Search for the biaxial strain in the (001) plane that gives SrEuTi2O6 (I-42m) a target mean nearest-neighbour distance

For SrEuTi2O6 (I-42m), the biaxial strain in the (001) plane is varied until the mean nearest-neighbour distance equals 2.1132 Å within 0.0007 Å. All runs use MACE-MPA-0 in MACE. Runs are restricted to the settings -1.5, -0.75, 0, +0.75 and +1.5 %.

First, 0 % is tried, giving 2.1076 Å. The value so far is too low. Since stretching a crystal usually moves its atoms apart, +0.75 % was run next. It gave 2.1115 Å. The last step went the right way, but not far enough. Further on, +1.5 % gives 2.1152 Å. No setting meets the target. The results for the neighbouring settings +0.75 % and +1.5 % bracket 2.1132 Å, yet both fall outside the tolerance. +0.75 % comes closest, at 2.1115 Å. A straight line between the two results reaches the target near +1.09 %.